The aim here is to find the strain along [100] under uniaxial stress at which MnCdO2 (C2/m) has a volume per atom of 12.310 Å³, within 0.005 Å³. The volume per atom was calculated with PBE in VASP 6.6.1. Runs could be performed only at -0.8, 0, +0.8 and +1.6 %.

We started at 0 %, which gives 12.348 Å³. At this point the value is too high. It is known that stretching a crystal usually gives it more volume. Following this, we chose −0.8 %, which gives 12.312 Å³. This is within the tolerance, so the search is complete.